Using PBE in VASP 6.6.1, we calculate the formation energy of candidates from a set of 11 crystals of space group Pmmn, one at a time, until one lies within 0.020 eV/atom of −0.333 eV/atom. For every candidate, the mean atomic mass is known beforehand and listed here.

| candidate | mean atomic mass (u) |
|---|---|
| InBO3 | 34.73 |
| HfNb2Al6Fe2 | 57.99 |
| Au3Bi | 199.97 |
| Ho3Ga6Co2 | 93.73 |
| K6FeBi5 | 111.28 |
| Hf3Cr2Ga6 | 96.16 |
| Cr3Cu4Pd5 | 78.52 |
| Ni2GeAs | 66.23 |
| SrIn3Ni3 | 86.88 |
| Ni6Mo2P3 | 57.91 |
| Nb3V2Ga4Sn2 | 81.54 |

The choice is guided by what earlier results show for crystals of space group Pmmn: where the mean atomic mass is higher, the formation energy is mostly higher as well. The first candidate is Cr3Cu4Pd5, and its formation energy comes out as −0.010 eV/atom. We are above the target. The next crystal, HfNb2Al6Fe2, has a lower mean atomic mass (57.99 u) and gives −0.327 eV/atom. With this result, the crystal we were after has been found.